**Dependence of the volume per atom of SiSnC2 (R3m) on share of Si replaced by Ge**

For SiSnC2 (R3m), the share of Si replaced by Ge is sought at which the volume per atom equals 13.609 Å³, with a tolerance of 0.040 Å³. The values are obtained from calculations with PET-OMAD-S in UPET. Calculations can be performed only at the following settings: 0, 33.3, 66.7 and 100 %.

The starting point is 0 %, which gives 13.062 Å³. At the limit of the range the value obtained was lower than required. The search therefore moves inward to 66.7 %, for which the calculation gives 13.628 Å³. The target is thereby reached within the tolerance, and the search closes after two runs. Interpolating between the calculated points, the target of exactly 13.609 Å³ would be reached at approximately 64.5 %.